Screening crystals that contain palladium by bulk modulus

The question was which of 15 crystals that contain palladium reaches a bulk modulus of 224 GPa within 7 GPa, and we answered it by calculating one candidate at a time with PBE in GPAW 26.7.0.

Earlier calculations provide the formation energy for the candidates, as summarised in the table.

| candidate | structure | formation energy (eV/atom) |
|---|---|---|
| LiMgPd2 | Heusler | -0.61 |
| PdIr | P4/mmm | 0.20 |
| NiPdBi2 | P-3m1 | -0.16 |
| CoPdSi | half-Heusler | -0.37 |
| Al2Pd | antifluorite | -0.60 |
| LuZnAlPd | F-43m | -0.59 |
| PdRu3 | Cu3Au type | 0.23 |
| LiPd2Sb | Heusler | -0.60 |
| VPd3 | Cu3Au type | -0.23 |
| PdSi | P2_13 | -0.36 |
| LuPd2 | I4/mmm | -0.78 |
| PdPt3 | Cu3Au type | -0.02 |
| PdPtS2 | P2/m | -0.40 |
| Pd3Ru | Cu3Au type | 0.20 |
| LiPd | CsCl type | -0.41 |

The choice is guided by earlier results for crystals that contain palladium, in which a higher formation energy mostly came with a higher bulk modulus.

A first calculation for CoPdSi yields a bulk modulus of 173 GPa. Since the result is too low, we chose PdPt3, whose formation energy is higher at -0.02 eV/atom, and obtained 226 GPa. The target, 224 GPa, is thus matched within the tolerance, and the search ends with this crystal after two runs.